I wanted to find which of 13 crystals of space group P-3m1 has a maximum zone-centre phonon frequency without LO shift of 247.75 cm⁻¹, within 20.00 cm⁻¹, calculating the maximum zone-centre phonon frequency without LO shift for one candidate at a time with PBEsol in Quantum ESPRESSO.

I list the candidates with their mean atomic mass, which was available before the search.

| candidate | mean atomic mass (u) |
|---|---|
| K3BrCl2 | 45 |
| Ca2HN | 24 |
| SrCa2P2 | 46 |
| RbAgBr2 | 88 |
| RbAgCl2 | 66 |
| Sc2InN3 | 41 |
| ScAl2GaO6 | 26 |
| CaCd2P2 | 65 |
| IrRu | 147 |
| Ti3CN2 | 31 |
| CaAl2Si2 | 30 |
| Ba2MgO3 | 58 |
| KAlMo2O8 | 32 |

I guide the choice by a trend seen in earlier results for crystals of space group P-3m1: those with a higher mean atomic mass mostly have a lower maximum zone-centre phonon frequency without LO shift.

I began with ScAl2GaO6, whose maximum zone-centre phonon frequency without LO shift I calculated as 752.89 cm⁻¹. Since the value exceeds the target, I took RbAgBr2, whose mean atomic mass is higher at 88 u. The result was 121.65 cm⁻¹. The two latest results, joined by a straight line, point to a mean atomic mass of roughly 76 u. I chose RbAgCl2, whose mean atomic mass of 66 u is closest, and got 182.51 cm⁻¹. Linear estimate: mean atomic mass of about 42 u. Nearest remaining candidate: Sc2InN3, 41 u. Result: 616.60 cm⁻¹. By a linear estimate from the last two results, the target corresponds to a mean atomic mass near 62 u. The closest candidate left is CaCd2P2, at 65 u. It gave 252.97 cm⁻¹. This is the crystal the search was meant to find, and no further candidates need checking.